This section follows a search through 8 crystals of space group R-3 that contain oxygen for a maximum atomic spin moment of 1.263 μB, with a tolerance of 0.100 μB, where each candidate was calculated in turn with PBE in GPAW.

The table below lists the volume per atom of each candidate, as known from earlier calculations.

| candidate | volume per atom (Å³) |
|---|---|
| MnFeO3 | 9.99 |
| MnSnO3 | 12.40 |
| FeNiO3 | 9.20 |
| TiFeO3 | 10.55 |
| FeCo3O8 | 8.16 |
| FeCuC2O6 | 9.84 |
| FeCoO3 | 9.41 |
| TiMnO3 | 10.98 |

For crystals of space group R-3 that contain oxygen, previous results indicate that the maximum atomic spin moment is mostly larger when the volume per atom is larger, and the search made use of this.

The first calculation, for FeCoO3, gives a maximum atomic spin moment of 3.294 μB. Being too high, the result leads to FeCo3O8, a candidate with a smaller volume per atom of 8.16 Å³. Its calculation gives 1.243 μB. This crystal meets the target within the tolerance and ends the search.